Calculations with PBEsol, performed with the unnamed code, are used to establish at which biaxial strain in the (10-10) plane the maximum zone-centre phonon frequency without LO shift of AlAgS2 (P3m1) comes to 449.9 cm⁻¹ within 0.5 cm⁻¹. The settings open to calculation are restricted to -1, -0.5, 0, +0.5 and +1 %.

The search is begun at -0.5 %, where 447.6 cm⁻¹ is obtained. This value is too low. Since a single run does not show in which direction to proceed, a second run is made at +0.5 %. It gives 442.7 cm⁻¹.

A straight line drawn through the last two points meets the target at about -0.97 %. The next run is carried out at the nearest available setting, -1 %, with the result 450.1 cm⁻¹. With this result the target of 449.9 cm⁻¹ is reached within the tolerance, and the search is ended.

The runs described above are listed in the table below in the order in which they were carried out.

| strain (%) | max. phonon at Γ, no LO shift (cm⁻¹) |
|---|---|
| -0.5 | 447.6 |
| 0.5 | 442.7 |
| -1 | 450.1 |